Identification of a crystal with a given shear modulus among crystals of space group P2/m

This section searches 14 crystals of space group P2/m for a shear modulus of 46.4 GPa within 4.0 GPa, calculating one candidate at a time with PET-OMat-S in UPET. Values of the mean nearest-neighbour distance are available for every candidate from prior calculations. They are given in the table.

| candidate | mean nearest-neighbour distance (Å) |
|---|---|
| NaCrTeS4 | 2.531 |
| VMnB8 | 1.813 |
| Mn2FeNi | 2.498 |
| TaNb4Ru5 | 2.665 |
| CoCu2Ag | 2.629 |
| MnFe2CoNi2 | 2.468 |
| HfTiN2 | 2.169 |
| Fe3Ag4Pd3Pt2 | 2.718 |
| MnFe2CoPd2 | 2.522 |
| HfTiNbRuN4 | 2.177 |
| FeNi2Pt3 | 2.623 |
| MnFe2CoPt2 | 2.534 |
| TiVW2 | 2.659 |
| ZrNb7N8 | 2.197 |

Among crystals of space group P2/m, a larger mean nearest-neighbour distance has mostly gone with a lower shear modulus in earlier results, and the choice is made accordingly.

ZrNb7N8 is calculated first and gives 97.4 GPa. Being above the target, the result points to a crystal with a larger mean nearest-neighbour distance. For Mn2FeNi, with 2.498 Å, the calculation gives 90.9 GPa. Too high a result calls for a larger mean nearest-neighbour distance. The candidate Fe3Ag4Pd3Pt2, at 2.718 Å, gives 48.8 GPa. This crystal is therefore the one sought, and the search ends.